Which of 11 crystals that contain silver has a band gap of 2.622 eV, within 0.060 eV? I calculate the band gap with HSE06@PBE in GPAW, one candidate at a time. The calculations start from structures previously relaxed with LDA.

I already have the mean atomic mass for every candidate, as listed here.

```
candidate            mean atomic mass (u)
Na4Ag4TeSe2S (I4mm)                    70
NaAg2PS4 (P-42_1m)                     50
NaAg2SbS4 (I-42m)                      61
AgI (rock salt)                       117
ZnAg2GeS4 (I-4)                        60
LaAgI4 (Pmc2_1)                       126
NaAg2PS4 (P-42c)                       50
Ag2BrCl (R-3m)                         83
NaAg2PS4 (I-42m)                       50
Ag2ICl (R-3m)                          95
BeGaAgS3 (P-1)                         47
```

Earlier results for crystals that contain silver show that those with a higher mean atomic mass mostly have a smaller band gap. I used this to choose among the candidates.

I start with Ag2ICl, whose band gap comes out at 1.594 eV.

The result is too low. I move to a lower mean atomic mass and try NaAg2PS4 (P-42_1m) (50 u), which gives 2.604 eV.

With this result, the search is complete. This is the crystal I was after.